We sought the crystal among 10 crystals of space group R-3c whose density of states near the Fermi level is 0.94 states/eV per atom, within 0.03 states/eV per atom. The density of states near the Fermi level was calculated for one candidate at a time with PBEsol in SIESTA.

The following table reports, for each candidate, the volume per atom obtained in earlier calculations.

```
candidate  volume per atom (Å³)
Cu2Cl3                    17.95
LaCoO3                    10.86
ZnHgF3                    13.10
TiBiO3                    12.07
Ag2I3                     30.99
NiBiO3                    11.00
NiH3                       5.74
Au2Cl3                    22.72
Ag2F3                     15.26
Ag2Cl3                    22.47
```

For crystals of space group R-3c, earlier results indicate that the density of states near the Fermi level is mostly higher where the volume per atom is larger. The choice of candidates follows this trend.

For the first candidate, ZnHgF3, the density of states near the Fermi level came out as 0.42 states/eV per atom. With the result below the target, we turned to Au2Cl3, whose volume per atom of 22.72 Å³ is larger. It yielded 0.93 states/eV per atom. It is therefore the crystal that was looked for. The search required two runs.